For ZnCd2SeS2 (P3m1), the mean nearest-neighbour distance should be 2.434 Å, within 0.003 Å. Which pressure gives this? Stillinger-Weber calculations in LAMMPS are used to find out. We can run the calculation at 0, 1.5, 3, 4.5 and 6 GPa only.

The first run is at 6 GPa. It gives 2.417 Å. So far the value is too low. Since pressure usually brings the atoms closer together, we move to 3 GPa. The result is 2.447 Å. The last two runs give a straight line. It reaches the target at about 4.3 GPa. We run at 4.5 GPa, the nearest setting, and get 2.432 Å. This meets the target 2.434 Å. No further runs are needed.

The table below lists all runs in the order in which they were made.

| pressure (GPa) | mean nearest-neighbour distance (Å) |
|---|---|
| 6 | 2.417 |
| 3 | 2.447 |
| 4.5 | 2.432 |